### Finding the pressure that gives InN (wurtzite) a target elastic constant C11

We search for the pressure that sets the elastic constant C11 of InN (wurtzite) to 251.1 GPa within 3.0 GPa. Each run uses PBEsol in Quantum ESPRESSO. Calculations are available only at 0, 5, 10, 15 and 20 GPa.

We begin with 0 GPa, which gives 215.6 GPa.

The first run used a setting at one end of the range and gave a value that is too low. Only settings on one side remain. The next run therefore uses 10 GPa, which gives 252.6 GPa. The search is complete after two runs, as this result lies within the tolerance.